## Finding the share of Na replaced by Li that gave Na3Sb (P6_3/mmc) a set mean nearest-neighbour distance

The question was at which share of Na replaced by Li the mean nearest-neighbour distance of Na3Sb (P6_3/mmc) came to 2.8815 Å, within 0.0200 Å. This was answered by LDA calculations in SIESTA. The runs were limited to 0, 33.3, 66.7, 83.3 and 100 %. No other settings were possible.

Started at 66.7 %. Result: 2.8113 Å. Too low. With only one point the direction was not known, so a second run followed at 33.3 %, giving 2.8744 Å. The search ended here, since the result was inside the tolerance. Total: two runs.